The question is which of 14 crystals of three elements has a minimum direct gap of 0.955 eV, within 0.100 eV. I calculated the minimum direct gap for one candidate at a time, with revPBE in GPAW. The geometries come from an earlier relaxation with LDA. That is not the method behind the values here.

This table lists the known mean atomic mass of every candidate.

```
candidate         structure  mean atomic mass (u)
LiGaO2               P4/mmm                 27.17
Al2InAs3              I-4m2                 65.59
LiTaO3                  R3c                 47.18
NbAlO4                 Cmmm                 30.65
BaTiO3     cubic perovskite                 46.64
ScAlO3                  R32                 23.99
Mg2CdO3               P-3m1                 34.84
LiGaO2               Pna2_1                 27.17
Ga7InP8                P3m1                 53.17
AlGaO3                  R32                 28.94
HgPbS2                  R3m                117.98
ZnCdSe2                 R3m                 83.93
LiGaO2                 R-3m                 27.17
LuAlO3                  R32                 49.99
```

The choice was guided by earlier results for crystals of three elements. In those, a higher mean atomic mass mostly came with a smaller minimum direct gap.

I started with LiGaO2 (P4/mmm), which gives 1.623 eV. Too high, so I picked Mg2CdO3, whose mean atomic mass is higher at 34.84 u. Its result is 2.503 eV. With Mg2CdO3, the rule of thumb failed. Other factors besides mean atomic mass matter here. Since the value exceeds the target, the next candidate is Al2InAs3, whose mean atomic mass is higher at 65.59 u. Its result is 1.321 eV. A straight line through the last two points suggests a mean atomic mass of about 75.11 u. So I took ZnCdSe2, at 83.93 u, the closest remaining match. That gives 0.968 eV. That matches the target of 0.955 eV. The search ends with this crystal, after four runs.